The question is at which biaxial strain in the (100) plane the mean nearest-neighbour distance of CoNiCu (I4mm) reaches 2.3970 Å, within 0.0020 Å. I answer it with PBEsol calculations in VASP. The available runs cover -2, -1, 0, +1 and +2 %, with nothing in between.

Starting at 0 %, I get a value of 2.4265 Å. The value so far is too high. Since stretching a crystal usually moves its atoms apart, I move to -1 %, which gives 2.4114 Å.

From the last two runs, a linear estimate gives about -2.0 %. The nearest available setting is -2 %, and there I get 2.3965 Å. That is within the tolerance, and the search stops here.

Here are all of those runs in one table, in the order I made them.

| strain (%) | mean nearest-neighbour distance (Å) |
|---|---|
| 0 | 2.4265 |
| -1 | 2.4114 |
| -2 | 2.3965 |